### Adjusting the biaxial strain in the (001) plane to obtain a chosen minimum direct gap for Ge4TeSeS2 (Pm)

Using VASP with G0W0@PBEsol, runs at several settings were made to find the biaxial strain in the (001) plane at which the minimum direct gap of Ge4TeSeS2 (Pm) is 1.03 eV, within 0.01 eV. The crystal structures used here had already been relaxed with rev-vdW-DF2 before these calculations were carried out. Only the settings 0, +1, +2 and +3 % were available for the runs.

A first run was made at +3 % and gave 1.11 eV.

Run one used an end setting and came out too high. That leaves settings on one side only. Next is +1 %, which gives 1.03 eV.

As this falls within the allowed deviation from 1.03 eV, the search stopped here, having taken two runs in total.